The task is to pick out, from 17 crystals of space group I-4m2, one with a band gap of 1.72 eV within 0.10 eV. The candidates are calculated singly with rSCAN in GPAW.

Earlier calculations already give the volume per atom of each candidate, listed below.

| candidate | volume per atom (Å³) |
|---|---|
| In3SbP2 | 28.53 |
| AlGa2As2P | 22.09 |
| AlB2As3 | 16.53 |
| Ga3AsP2 | 21.30 |
| GaIn2As3 | 26.49 |
| Ga3Sb2As | 26.73 |
| AlB2N3 | 7.25 |
| AlIn2N3 | 13.60 |
| Al2InSbP2 | 24.87 |
| Al2GaP3 | 20.50 |
| AlGa2SbAs2 | 24.76 |
| Al2InSbAs2 | 26.71 |
| ZrHfSe4 | 26.73 |
| SiSn | 21.43 |
| AlGa2N3 | 11.26 |
| AlGa2As3 | 22.91 |
| ZrHfO4 | 14.09 |

For crystals of space group I-4m2, past results suggest that a smaller band gap usually comes with a larger volume per atom. We pick candidates with that in mind.

The search opens with AlGa2As3. Its band gap is 1.35 eV. To bring the value up to the target, we chose a crystal with a smaller volume per atom, namely Ga3AsP2 at 21.30 Å³. The result is 1.73 eV. This is the one we were looking for, found after two runs.